# A crystal with a chosen minimum direct gap from among crystals of two elements

We search 10 crystals of two elements for one with a minimum direct gap of 4.31 eV (to within 0.20 eV), calculating candidates one by one with PBE+D3(BJ) in GPAW. Structural relaxation was done separately, with PBEsol. We list the known mean atomic mass for each candidate here.

```
candidate    structure  mean atomic mass (u)
SiO2             Fd-3m                  20.0
CdTe          wurtzite                 120.0
SiO2                P1                  20.0
BeO           wurtzite                  12.5
BN         zinc blende                  12.4
Al2O3             Pbcn                  20.4
TeO2          P4_32_12                  53.2
SiO2            C222_1                  20.0
BeSe       zinc blende                  44.0
GaP           wurtzite                  50.3
```

Since earlier results for crystals of two elements mostly pair a higher mean atomic mass with a smaller minimum direct gap, we choose candidates accordingly.

1. We start with Al2O3, which gives 5.60 eV.
2. To bring the value down, the search moves to a higher mean atomic mass and takes GaP (50.3 u), which gives 1.47 eV.
3. The value is too low, and BeSe, having a lower mean atomic mass of 44.0 u, is therefore examined. It gives 4.41 eV.

The search ends here, since this crystal is the one that matches 4.31 eV.